Aim: find the biaxial strain in its plane at which WMoS4 (single layer) has a minimum optical phonon frequency of 117.4 cm⁻¹, within 0.6 cm⁻¹, using GFN1-xTB in tblite. We can run at -1, 0, +1 and +2 % only.

The first run, at 0 %, gives 116.3 cm⁻¹.

The result is too low. To find the direction, a second run is made at −1 %, which gives 119.2 cm⁻¹.

Between the neighbouring settings −1 % and 0 % the result crosses the target 117.4 cm⁻¹, yet both miss the tolerance. 0 % is the closest, at 116.3 cm⁻¹, and a straight line between the two results meets the target at roughly −0.4 %.